# Screening crystals that contain strontium by Debye temperature

Here the goal is a Debye temperature of 429.97 K, to within 20.00 K, among 11 crystals that contain strontium. I did the calculations one by one with MACE-MPA-0 in MACE. I started from the mean atomic mass, which is known for all candidates:

| candidate | structure | mean atomic mass (u) |
|---|---|---|
| SrZrAl2O6 | P4/mmm | 32.88 |
| SrB6 | Pm-3m | 21.78 |
| Sr3TaNb2O9 | P-3m1 | 51.57 |
| Sr2NbSnO6 | P4/mmm | 48.29 |
| SrCuO2 | P4/mmm | 45.79 |
| KSr2AsCl2 | P-6m2 | 60.03 |
| BaSrTa2O6 | P4/mmm | 68.28 |
| SrMgO2 | P4/mmm | 35.98 |
| SrRuO3 | cubic perovskite | 47.34 |
| BaSrGe2O6 | P4/mmm | 46.62 |
| Sr6Si2SO | C2/m | 62.99 |

In earlier results for crystals that contain strontium, the ones with a higher mean atomic mass mostly had a lower Debye temperature, which is what I used here.

The first run, on KSr2AsCl2, gives 198.29 K.

To bring the value up, SrCuO2 is chosen for its lower mean atomic mass (45.79 u). Result: 463.32 K.

A linear estimate from the last two results gives a mean atomic mass of roughly 47.58 u, so I went with SrRuO3 (47.34 u), the closest left, and got 439.64 K.

This crystal is the one I was searching for.